We search 10 crystals of space group P-3m1 for one with a Debye temperature of 141.1 K (to within 10.0 K), calculating candidates one by one with SevenNet-0 in SevenNet 0.13.0.

The mean atomic mass is already known for each candidate and is listed below.

| candidate | mean atomic mass (u) |
|---|---|
| Hf2CN4 | 60.7 |
| ScAlCu2O4 | 32.9 |
| AlCoCu2 | 53.3 |
| Sc9In2SnB3 | 52.4 |
| Zr2NbCN2 | 52.6 |
| BaSr2Ti3O9 | 40.0 |
| NiPdSn2 | 100.6 |
| Cu5Au3Sb8 | 117.7 |
| IrRu6 | 114.1 |
| Fe8Ni3Cu | 57.2 |

Since earlier results for crystals of space group P-3m1 mostly pair a higher mean atomic mass with a lower Debye temperature, we choose candidates accordingly. Starting with IrRu6, we obtain a Debye temperature of 202.6 K. To bring the value down, the search moves to a higher mean atomic mass and takes Cu5Au3Sb8 (117.7 u), which gives 139.0 K. That matches the target of 141.1 K, so this is the crystal sought.